For GaIn3 (Cmmm), the pressure is sought at which the volume per atom equals 21.944 Å³ within a tolerance of 0.080 Å³. The calculations are done with LDA in SIESTA. Calculations can be carried out only at the following settings: 0, 1, 2, 3 and 4 GPa.

A first run is made at 1 GPa. It gives 22.673 Å³. The current value is too high. It is known that pressure lowers the volume per atom, so the search continues with 2 GPa, which yields 22.265 Å³.

The straight line through the two most recent results meets the target at roughly 2.8 GPa. At 3 GPa, the nearest setting available, the result is 21.902 Å³. This result is acceptable within the tolerance, which ends the search.